# Fermi velocity of InTe (rock salt) as a function of strain along [110] under uniaxial stress

The aim is to find the strain along [110] under uniaxial stress at which the Fermi velocity of InTe (rock salt) equals 9.40 ×10⁵ m/s to within 0.01 ×10⁵ m/s. Calculations were performed with r2SCAN in VASP. Calculations are available only at -2, -1, 0, +1 and +2 %.

Starting at 0 %, the calculation gives 9.47 ×10⁵ m/s. As the value is above the target and its dependence on the setting is not yet known, a further run was made at -2 %, yielding 9.52 ×10⁵ m/s. A linear estimate based on the last two runs gives about +2.8 %. Of the available settings, +2 % is closest. It yields 9.40 ×10⁵ m/s. The result agrees with the target of 9.40 ×10⁵ m/s within the tolerance, so no further runs were made.

The following table lists all runs in chronological order.

```
strain (%)  mean Fermi velocity (×10⁵ m/s)
0                                     9.47
-2                                    9.52
2                                     9.40
```